The target is a mean nearest-neighbour distance of 2.2037 Å for MoC (WC type), within 0.0010 Å. I varied the biaxial strain in the (0001) plane and calculated each setting with r2SCAN in the unnamed plane-wave code. I can only run it at -0.75, 0, +0.75 and +1.5 %.

At 0 %, the first result is 2.1929 Å. The current value is too low. The relevant fact here is that stretching a crystal usually moves its atoms apart. Following it, the next setting is +0.75 %. That run gives 2.2000 Å. The last step helped, but not enough. +1.5 %, further along, gives 2.2072 Å. The target of 2.2037 Å lies between the results for +0.75 % and +1.5 %. These two are neighbouring settings. Neither result is within the tolerance. The closer one is +1.5 %, with 2.2072 Å. A straight line between the two results would reach the target at about +1.14 %.